Share of Na replaced by Li needed for a given lattice parameter c in Na4AgBr2Cl3 (Immm)

This entry records a search for the share of Na replaced by Li at which Na4AgBr2Cl3 (Immm) attains a lattice parameter c of 19.74 Å to within 0.06 Å, using PBEsol in the unnamed plane-wave code. Calculations for this entry are available only at 0, 25, 50, 75 and 100 %.

The search begins at 75 %, where the result is 19.05 Å.

The result is below what is sought. To learn which way the setting should change, a second calculation is done at 100 %, which gives 18.75 Å.

A straight line through the last two runs reaches the target at about 18 %. The nearest available setting is 25 %, which gives 19.70 Å.

The result lies within the allowed deviation from the target, so the search ends after three runs.

The runs described above are listed in the table below in the order in which they were made.

```
share replaced (%),c (Å)
75,19.05
100,18.75
25,19.70
```